A maximum zone-centre phonon frequency without LO shift of 266.0 cm⁻¹, with a tolerance of 5.0 cm⁻¹, is to be found among 10 crystals that contain nickel. Each candidate is calculated separately with PBE in SIESTA. The following table lists the previously calculated mean nearest-neighbour distance of each candidate.

```
candidate              mean nearest-neighbour distance (Å)
ScNiSb (half-Heusler)                                 2.65
Ni2Pd (P-3m1)                                         2.52
HfNiGe (half-Heusler)                                 2.54
Ni4Si3Ge (R3)                                         2.39
Co2NiIr (P4/mmm)                                      2.52
FeCoNiPd (Pmmm)                                       2.56
TaNiSi (half-Heusler)                                 2.46
NiCuRu2 (R-3m)                                        2.59
FeNi (P4/mmm)                                         2.52
Ni3S2 (R32)                                           2.26
```

Among crystals that contain nickel, maximum zone-centre phonon frequency without LO shift mostly falls as mean nearest-neighbour distance rises according to earlier results. This trend was used to pick the next candidate.

NiCuRu2 was calculated first and gives 245.1 cm⁻¹. This is too low, so a crystal with a smaller mean nearest-neighbour distance is taken next: HfNiGe, with a mean nearest-neighbour distance of 2.54 Å. It gives 261.7 cm⁻¹. The search therefore stops here, since this is the crystal that was sought.